For SiO2 (P3_121), the biaxial strain in the (0001) plane is sought that brings the volume per atom to 13.133 Å³, within 0.020 Å³, using PBEsol calculations in VASP 6.6.1. No setting other than -0.5, 0, +0.5 and +1 % can be run.

A first calculation at -0.5 % returns 12.785 Å³. It is known that stretching a crystal usually gives it more volume. The value so far is too low, so the search continues with +0.5 %, which yields 13.017 Å³. A straight line through the two latest results meets the target near +1.00 %, so the next run uses +1 % and gives 13.143 Å³. With 13.143 Å³ at +1 %, the target is met after three runs.